Which of the crystals that contain aluminium has the wanted band gap

Here the target is a band gap of 5.11 eV, within 0.20 eV. There are 11 crystals that contain aluminium to choose from. We work through them one at a time with AM05 in SIESTA 5.4.2. The calculations used structures already relaxed with a different method, PBE.

The table below gives the known mean atomic mass of each candidate.

```
candidate	mean atomic mass (u)
Al3GaO6 (R3)	24.67
Al2GaBN4 (I-4)	23.82
Al4AsP3 (P-43m)	34.47
Al4As3P (P-43m)	45.46
LaScAl2O6 (R32)	33.38
Al2GaSb3 (Imm2)	81.49
Hf8Al3Ga (P422)	131.55
Al2O3 (Ia-3)	20.39
Sc3Al2InN6 (P4mm)	32.31
LuAl3O6 (R3)	35.19
ScAlInN3 (P3m1)	38.13
```

For crystals that contain aluminium, earlier results link mean atomic mass and band gap. Where the mean atomic mass is higher, the band gap is mostly smaller. That steers the search.

Start with Hf8Al3Ga. The calculated band gap is 0.00 eV. The result is below the target. We move to Al4As3P, with a lower mean atomic mass of 45.46 u. Its result is 1.35 eV. The value falls short. We choose Al2GaBN4 next, since its mean atomic mass, 23.82 u, is lower. It gives 3.00 eV. A lower mean atomic mass should bring the value up. So we try Al2O3, at 20.39 u. The result is 5.15 eV. This is the crystal we were looking for.